Searching films with (11-20) faces for a given electron affinity

This section looks for one among 11 films with (11-20) faces with an electron affinity of 2.27 eV, within 0.04 eV. Candidates are calculated one at a time with PBE+D3 in Quantum ESPRESSO 7.5. These calculations start from structures relaxed with PBEsol. Earlier calculations give the band gap for every candidate. They are listed below.

```
candidate        crystal structure    film  band gap (eV)
Mg3P2(11-20)                 P-3m1  12.4 Å           0.97
GaInSb2(11-20)                P3m1   8.9 Å           0.94
CdHgTeS(11-20)                 R3m   8.7 Å           0.91
In2AsN(11-20)                 P3m1   7.7 Å           0.40
AlInO3(11-20)                  R3m   9.7 Å           1.41
CdZnS2(11-20)                 P3m1   7.9 Å           2.22
LiAlS2(11-20)                  R3m  11.3 Å           2.24
LiAlO2(11-20)                 R-3m   8.4 Å           3.54
CdHgTeSe(11-20)                R3m   8.9 Å           0.82
Al2PN(11-20)                   R3m   6.9 Å           1.38
ZnCdTe2(11-20)                 R3m   8.9 Å           1.64
```

Earlier results for films with (11-20) faces show that those with a larger band gap mostly have a smaller electron affinity. This guides the choice. First, CdHgTeS(11-20) is calculated. The result is 4.41 eV. This is too high. So the next candidate should have a larger band gap. It is LiAlO2(11-20), with a band gap of 3.54 eV. It gives 2.26 eV. That matches the target. No further crystal needs to be checked.